Choosing the pressure for a desired lattice parameter a in TiH2 (I4/mmm)

This section determines the pressure for which TiH2 (I4/mmm) attains a lattice parameter a of 3.12 Å, to within 0.01 Å, using PBEsol calculations in Quantum ESPRESSO. Only the settings 0, 3, 6, 9 and 12 GPa are available for the runs.

The search begins at 0 GPa, where the result is 3.18 Å. Pressure usually shortens the lattice parameters, as is known from physics. With the current value too high, this fixes the side on which the next setting lies, and 3 GPa was therefore run. Its result was 3.16 Å. By a linear estimate from the two most recent runs, the target lies at about 9.0 GPa. The calculation at the nearest available setting, 9 GPa, gives 3.14 Å. A straight line through the last two results reaches the target at about 15.0 GPa. The nearest available setting is 12 GPa, which gives 3.12 Å. This is within the tolerance, and the search ends here after four runs.

Each of the runs mentioned above is listed in the table that follows, in the order of calculation.

```
pressure (GPa)  a (Å)
0                3.18
3                3.16
9                3.14
12               3.12
```